The aim here is a lattice parameter c of 6.5645 Å for Zr2TiGeO8 (Cm), to within 0.0100 Å, by adjusting the pressure. Each trial is a calculation with r2SCAN in VASP. Only the following settings can be computed: 0, 5, 10, 15 and 20 GPa.

At 0 GPa, the starting point, the result is 6.8545 Å. With the current result too high, physics offers a clear hint: pressure usually shortens the lattice parameters. Following that hint, the search moves to 5 GPa, which gives 6.7607 Å. If the result changed in a straight line, the target would lie at about 15.5 GPa. The run at 15 GPa, the nearest available setting, gives 6.6163 Å. Drawing a straight line through the two most recent results points to about 18.6 GPa. We take the closest setting, 20 GPa, and get 6.5670 Å. The target of 6.5645 Å has now been reached closely enough, and the search finishes after four runs.

A summary of all these runs, in the order in which they were made, is given in the table.

| pressure (GPa) | c (Å) |
|---|---|
| 0 | 6.8545 |
| 5 | 6.7607 |
| 15 | 6.6163 |
| 20 | 6.5670 |